**Crystals that contain palladium: looking for a chosen Young's modulus**

Which of 12 crystals that contain palladium has a Young's modulus of 166.69 GPa, within 7.00 GPa? We calculate the Young's modulus one candidate at a time with PBEsol in Quantum ESPRESSO. Earlier calculations give the volume per atom of each candidate, listed below.

```
candidate            volume per atom (Å³)
InPd3 (Cu3Au type)                 15.635
FePd3 (P4/mmm)                     13.948
SrPd2 (cubic Laves)                19.604
LiScPd2 (P4/mmm)                   15.105
PdGe2 (fluorite)                   17.826
Ca4PdSe6 (R-3c)                    23.705
TaPd3 (Cu3Au type)                 15.037
PdPtS2 (I4_122)                    18.347
LiMgPdSn (F-43m)                   16.577
PdRh (P4/mmm)                      14.059
Cu6AuPd (Fm-3m)                    12.452
CaPd2 (cubic Laves)                18.362
```

Past results for crystals that contain palladium point the way: a larger volume per atom has mostly come with a lower Young's modulus, and the choice follows from that.

1. To start, we calculate LiMgPdSn and get 107.15 GPa.
2. Below the target. PdRh has a smaller volume per atom, 14.059 Å³, and gives 272.94 GPa.
3. Following a straight line through the two latest results, we aim for a volume per atom of about 15.673 Å³. That points to InPd3 (15.635 Å³), which gives 133.88 GPa.
4. A linear estimate based on the last two results gives a volume per atom of roughly 15.263 Å³. Among those left, LiScPd2 is closest at 15.105 Å³. Its result is 115.24 GPa.
5. This time the rule of thumb did not hold: LiScPd2 took us further from the target. So the volume per atom is not all that matters here. The search goes on. Being too low, the result pointed to a crystal with a smaller volume per atom. That was TaPd3, at 15.037 Å³, with a result of 165.06 GPa.

With that, the crystal we were after is found, after five runs.